## Search over biaxial strain in the (001) plane for a target maximum zone-centre phonon frequency without LO shift of Ba2LaNbO6 (C2/m)

It is to be determined at which biaxial strain in the (001) plane the maximum zone-centre phonon frequency without LO shift of Ba2LaNbO6 (C2/m) is 752.33 cm⁻¹, with a tolerance of 0.90 cm⁻¹. PBEsol calculations in the unnamed plane-wave code are used for this. For this question, results can be obtained at -3.6, -2.4, -1.2 and 0 % only.

A first run was made at −3.6 %, giving 771.21 cm⁻¹. As the value from the first run, made at the edge of the available settings, was too high, only settings on one side are left to be considered. The run with −2.4 % gives 765.16 cm⁻¹.

The linear estimate based on the last two runs is about +0.1 %. Since 0 % is the nearest available setting, it was chosen, giving 752.26 cm⁻¹. The value is accepted, since it falls within the tolerance of the target. The search ends after three runs.

All runs described above are listed below in the order in which they were carried out.

```
strain (%)  max. phonon at Γ, no LO shift (cm⁻¹)
−3.6                                      771.21
−2.4                                      765.16
0                                         752.26
```